The lattice parameter b of K2TeOF4 (Cmcm) should come to 12.984 Å, within 0.050 Å. Runs with r2SCAN in VASP search for the pressure that gives it. Settings are limited to 0, 1.5, 3 and 4.5 GPa.

At 0 GPa, the first run gives 13.398 Å. The current result is too high. This points to 3 GPa, because pressure usually shortens the lattice parameters, and the run at 3 GPa gives 12.712 Å. Drawing a straight line through the last two results puts the target near 1.8 GPa. The closest available setting is 1.5 GPa, which gives 12.994 Å. The result is within tolerance, which ends the search after three runs.